The question is which biaxial strain in the (001) plane brings the volume per atom of HfTiSi4 (Amm2) to 15.81 Å³, within 0.06 Å³. It is answered with PET-OMat-S in UPET 0.3.1. Values are available at -3, -1.5, 0, +1.5 and +3 %. Other settings have no entries.

Run 1 is at +1.5 %. The result is 15.69 Å³. So far the result is too low. We know that stretching a crystal usually gives it more volume. This points to +3 %, which gives 15.97 Å³. No setting meets the target. +1.5 % and +3 % are neighbours, and the target of 15.81 Å³ lies between their results. Neither result is within the tolerance. The closest is +1.5 %, with 15.69 Å³. A straight line between the two results reaches 15.81 Å³ at about +2.1 %.